The search looks among 12 crystals that contain aluminium for one with an effective hole mass of 0.723 mₑ, to within 0.070 mₑ. Candidates are calculated one after the other with PBE in VASP. The geometries come from an earlier relaxation with PBEsol.

The following values of band gap come from earlier calculations on the candidates.

| candidate | band gap (eV) |
|---|---|
| Al3InO6 (R-3) | 3.71 |
| Sc2AlInN4 (Pmmm) | 0.86 |
| Li2AlGaO4 (C2/m) | 4.81 |
| AlInAs2 (P-4m2) | 0.73 |
| Al4InSb5 (Cm) | 1.07 |
| Al2GaBN4 (Pm) | 3.70 |
| LaYAl2O6 (I-42m) | 3.70 |
| AlCuW2O8 (C2/c) | 0.84 |
| Al2Ga2As3P (Cm) | 1.07 |
| MgZnAl4O8 (F-43m) | 4.47 |
| Al3InN4 (P3m1) | 1.42 |
| AlGa5N6 (R3) | 2.30 |

Among crystals that contain aluminium, a larger band gap has mostly gone with a larger effective hole mass in earlier results, and the search uses this as a guide. For the first candidate, Sc2AlInN4, the result is 0.385 mₑ. Since the value is too low, the search turns to a larger band gap, choosing Al3InN4 (1.42 eV). It gives 0.733 mₑ. Since the value is within the tolerance, this crystal is the answer, and no further crystals need to be checked.